Which of the crystals of space group Cm comes closest to a target minimum direct gap

Which of these 9 crystals of space group Cm has a minimum direct gap of 4.389 eV, give or take 0.200 eV? One candidate at a time, G0W0@PBE calculations in VASP answer that. Structures came from an earlier relaxation with PBEsol.

Below is the mean atomic mass of each candidate, which is known in advance.

| candidate | mean atomic mass (u) |
|---|---|
| Al3InAs4 | 61.93 |
| AlGa2SbP2 | 58.36 |
| Al2SiGeO7 | 24.24 |
| HfGeSn2As4 | 98.53 |
| TaNbO5 | 50.55 |
| Ga2SiGeO7 | 32.01 |
| Ge2TeS | 76.23 |
| MgZnO2 | 30.42 |
| In2SiGeO7 | 40.21 |

Going by earlier results for crystals of space group Cm, those with a higher mean atomic mass mostly have a smaller minimum direct gap. This guides which one to try. A first run on AlGa2SbP2 yields 1.493 eV. To bring the value up, Al2SiGeO7 is next, as its mean atomic mass is lower (24.24 u). The result is 6.483 eV. Drawing a straight line through the last two points, the target sits near a mean atomic mass of 38.56 u. The closest remaining candidate is In2SiGeO7 at 40.21 u, which gives 4.372 eV. With that, the search is over, since this crystal meets the target within tolerance.